The question here is what pressure brings the band gap of Zr2HfTiO8 (Pmm2) to 1.776 eV, within 0.006 eV. Runs with PBEsol in Quantum ESPRESSO 7.5 are used to find it. Within this data set, results can only be looked up at 0, 3, 6 and 12 GPa.

A first run is made at 6 GPa. It gives 1.804 eV. This is too high. With one run it is not yet clear which way to go, so a second run is made at 12 GPa. It gives 1.858 eV. A linear estimate from the last two runs gives about 2.9 GPa. The next run is therefore at 3 GPa, the nearest available setting, and the result is 1.775 eV. This meets the target of 1.776 eV within the tolerance. The search took three runs in total.